The target is a volume per atom of 14.288 Å³ for Ta2O5 (Pmmn), within 0.020 Å³, and the setting to find is the biaxial strain in the (010) plane. The runs used CHGNet 0.3.0 in the chgnet package. Runs are possible only at 0, +0.75, +1.5 and +2.25 %.

At 0 %, the first run gives 14.165 Å³. The value so far is too low. Since stretching a crystal usually gives it more volume, the next run was +1.5 %, which gave 14.418 Å³. The last two runs give a linear estimate of about +0.73 %. The next run is at +0.75 %, the nearest setting, and gives 14.288 Å³. This meets the target of 14.288 Å³ within the tolerance, and the search stops after three runs.